We sought the biaxial strain in the (010) plane at which Fe3Co4Pd4Pt (Pmm2) had a density of 10.795 g/cm³, within 0.010 g/cm³, and answered the question with MACE-MPA-0 in MACE. Calculations could be performed at -2.25, -1.5, -0.75 and 0 %, and at these settings alone.

A first run was made at -0.75 %. It gave 10.648 g/cm³. So far the result had been too low. It is known that stretching a crystal usually lowers its density. The search therefore moved to -2.25 %, and this gave 10.792 g/cm³. With this value inside the tolerance, the search was complete after two runs.